Question: at which strain along [001] under uniaxial stress does the uniaxial stress of TaW3Se6S2 (Pm) reach -0.93 GPa, within 0.10 GPa? Calculations with PBE+D3(BJ) in GPAW 26.7.0 answer it. Only the following settings are available: -1.5, -0.75, +0.75 and +1.5 %.

The first run is at -1.5 %. It gives -1.24 GPa.

Because more stretching needs more tensile stress and the current value is too low, the next setting to try is -0.75 %. This yields -0.59 GPa.

No setting reaches -0.93 GPa within the tolerance. The two neighbouring settings -1.5 % and -0.75 % give results on either side of it. Of these, -1.5 % is closer, with -1.24 GPa. Drawing a straight line between the results gives roughly -1.14 %.